Search over share of Ba replaced by Pb for BaTe (rock salt): the density should come to 8.252 g/cm³ within 0.200 g/cm³. Calculations: PBEsol, VASP. Only the settings 0, 25, 50, 75 and 100 % are open for runs.

At 50 % the calculation gives 6.567 g/cm³. Below target. To find the direction, a second run at 25 %: 5.866 g/cm³.

The step went the wrong way, so the next run is at 75 %. Result: 7.380 g/cm³. Still short of the target. Going further, to 100 %, gives 8.325 g/cm³. This meets the target within the tolerance, and no further runs are needed.